## Which thickness of a film with (001) faces gives MgH2 (rutile) the wanted ionisation energy

The ionisation energy of MgH2 (rutile) depends on the thickness of a film with (001) faces. Which thickness of a film with (001) faces gives 6.180 eV, within 0.006 eV? HSE06@PBE calculations in GPAW are used to find out. Before these calculations, all structures had been relaxed with PBE. Runs are available only at 6, 9, 12 and 15 Å.

At 12 Å, the first run gives 6.193 eV. That is too high. One run does not show which way to go. A second run is made at 9 Å. It gives 6.233 eV. Wrong direction. So the next run is at 15 Å, on the other side. Result: 6.179 eV. This meets the target of 6.180 eV. No further runs.